### Pressure needed to reach a target mean nearest-neighbour distance in CaSi (Cmcm)

At which pressure does the mean nearest-neighbour distance of CaSi (Cmcm) reach 2.716 Å, within 0.005 Å? This is answered here by calculations with PBE in GPAW 26.7.0. Calculations are available only at the following settings: 0, 2, 4, 6 and 8 GPa.

The first run, at 0 GPa, gives 2.771 Å. Because pressure usually brings the atoms closer together, a result that is too high tells us which side to search on. The next run uses 2 GPa and gives 2.743 Å. A linear estimate from the last two results puts the target near 3.9 GPa. We run the closest available setting, 4 GPa, and obtain 2.719 Å. That result is close enough to the target of 2.716 Å, and no further runs are needed.